The biaxial strain in the (0001) plane at which LaYAlGaO6 (R3) reaches a given band gap

Task: find the biaxial strain in the (0001) plane at which LaYAlGaO6 (R3) has a band gap of 4.75 eV, within 0.02 eV. The runs use PBE in SIESTA. The available settings are -3, -1.5, 0, +1.5 and +3 %, and no others.

First run: 0 %. Result: 4.47 eV. The result is too low. To find which way to go, the next run is at -3 %. It gives 4.81 eV.

Between -3 % and 0 % the target is crossed. The next setting is -1.5 %. It gives 4.75 eV. The value lies within the tolerance, so we stop.